Calculations with PBE in Quantum ESPRESSO were used to find the thickness of a film with (010) faces at which the density of states near the Fermi level of WMoSi4 (Cmmm) is 0.312 states/eV per atom, within 0.040 states/eV per atom. Only 3.9, 7.9, 11.8 and 15.7 Å can be run, and nothing in between.

First run, at 3.9 Å: 1.124 states/eV per atom. Result of the first run is too high, and it was taken at the outermost setting. The search therefore continues on the only side left, with 11.8 Å, giving 0.413 states/eV per atom.

Not far enough yet, so further along at 15.7 Å. Result: 0.321 states/eV per atom. This meets the target within the tolerance. Total: three runs.